Finding a crystal with a wanted maximum zone-centre phonon frequency without LO shift among crystals of space group F-43m

In this example, the question is which of 10 crystals of space group F-43m has a maximum zone-centre phonon frequency without LO shift of 154.4 cm⁻¹, within 20.0 cm⁻¹. We calculate the maximum zone-centre phonon frequency without LO shift for one candidate at a time, using PET-OMat-S in UPET. The table below collects the mean nearest-neighbour distance for all candidates, known from earlier calculations.

| candidate | mean nearest-neighbour distance (Å) |
|---|---|
| NaInPtPb | 3.03 |
| BaNbPt4 | 2.89 |
| Li2CdAg | 2.86 |
| Cu2AgSn | 2.77 |
| Hf5SnN8 | 2.13 |
| ZrInFeCo | 2.71 |
| Al4GaHgSe8 | 2.60 |
| BeMoO4 | 1.65 |
| Na2InTl | 3.28 |
| AlMo4Se8 | 2.45 |

Since earlier results for crystals of space group F-43m show that a larger mean nearest-neighbour distance mostly comes with a lower maximum zone-centre phonon frequency without LO shift, the mean nearest-neighbour distance gives us a hint about where to look. To start, we calculate BaNbPt4 and obtain 202.4 cm⁻¹. Because the result is too high, we choose NaInPtPb, whose mean nearest-neighbour distance of 3.03 Å is larger. Its result is 200.4 cm⁻¹. That is too high, so next is a crystal with a larger mean nearest-neighbour distance: Na2InTl, at 3.28 Å. It gives 150.3 cm⁻¹. Here we have found the crystal we wanted, after three runs.